A crystal is sought among 10 crystals of space group Amm2 that contain arsenic whose shear modulus lies within 1 GPa of 30 GPa. The candidates are calculated in turn with MACE-MPA-0, run in MACE 0.3.16. Values of formation energy, known from earlier calculations, are as follows for each candidate.

```
candidate,formation energy (eV/atom)
Al2GaInAs3P,-0.3784
Al2In4B2Sb3As5,-0.0048
Ga3InAsN3,-0.1635
Sr8Au5Pt3As8,-0.9669
HfRh3Ir3As4,-0.3634
Al2In4B2Sb7As,0.0785
AlGaIn2Sb3As,-0.1680
GaIn3SbAs3,-0.1856
Al4AsP3,-0.5923
Li4Cu4As3P,-0.3816
```

For crystals of space group Amm2 that contain arsenic, earlier results suggest that a higher formation energy usually comes with a lower shear modulus, so the choice follows that trend.

1. The search begins with Al2In4B2Sb7As, and the result is 19 GPa.
2. This is too low, so a crystal with a lower formation energy is taken next: HfRh3Ir3As4, with −0.3634 eV/atom. It gives 30 GPa.

Its result lies within the tolerance, so this is the crystal that was looked for.